### Search among sheets that contain oxygen for a given electron affinity

The question is which of 11 sheets that contain oxygen has an electron affinity of 2.5 eV, within 0.1 eV. The electron affinity is calculated for one candidate at a time with LDA in VASP 6.6.1. The crystal structures had been relaxed with PBE+D3(BJ) before these calculations.

From earlier calculations, the band gaps of the candidates are as follows.

| candidate | form | band gap (eV) |
|---|---|---|
| InBrO | 2 layers | 2.042 |
| CdBiClO2 | single layer | 3.063 |
| ZrMo2O8 | single layer | 3.232 |
| Hg2GeO4 | 2 layers | 2.330 |
| PbO | single layer | 2.594 |
| SnO | single layer | 2.934 |
| LiPH2O2 | single layer | 5.214 |
| As2O3 | 2 layers | 3.849 |
| BiClO | 2 layers | 2.539 |
| V2O5 | 2 layers | 1.854 |
| LaYI2O2 | 2 layers | 3.418 |

For sheets that contain oxygen, earlier results point to a link: a larger band gap usually comes with a smaller electron affinity. The search uses this as a guide. First in line is LiPH2O2, whose electron affinity is 1.2 eV. Since the result is below the target, the next candidate has a smaller band gap. The choice is As2O3 (3.849 eV), which gives 2.4 eV. With this result, the crystal sought has been found.